Finding the pressure at which GaInO3 (P6_3/mmc) reaches a target density

Calculations with PET-MAD-S 1.6+D3(BJ) in UPET were used to determine the pressure at which GaInO3 (P6_3/mmc) attains a density of 6.879 g/cm³, within 0.010 g/cm³. Within this study, runs can be made at 0, 3, 6 and 9 GPa and at no other setting.

Starting from 0 GPa, we obtain 6.770 g/cm³.

At this stage the result was too low. It is known that pressure raises the density, so 3 GPa was chosen next, giving 6.872 g/cm³.

No further settings were tried, as this value falls within the tolerance. The search thus required two runs.